Question: which of 10 crystals that contain tungsten has a formation energy of -0.75 eV/atom, within 0.10 eV/atom? Formation energy was calculated one candidate at a time with PBEsol in CP2K 2026.2.

Earlier calculations give the following mean nearest-neighbour distances for the candidates:

```
candidate         mean nearest-neighbour distance (Å)
Cr3WSb4 (P2/m)                                  2.732
Li6WGeS8 (P-42m)                                2.307
WSb2Se6 (Aea2)                                  2.510
AlCuW2O8 (C2/c)                                 1.870
Ta2WMoP4 (Pmm2)                                 2.469
WMoO6 (P42_12)                                  1.818
WAs2 (P6_222)                                   2.715
W3MoN4 (P-6m2)                                  2.168
W3Mo (Ama2)                                     2.584
WMoO6 (Cmm2)                                    1.776
```

Among crystals that contain tungsten, a larger mean nearest-neighbour distance has mostly gone with a higher formation energy in earlier results, so the search uses that.

Starting with Cr3WSb4, the formation energy comes out as 0.35 eV/atom.

Too high, so next a crystal with a smaller mean nearest-neighbour distance: Ta2WMoP4 (2.469 Å), which gives -0.79 eV/atom.

That is close enough to -0.75 eV/atom to be within the tolerance, so this crystal is the one sought.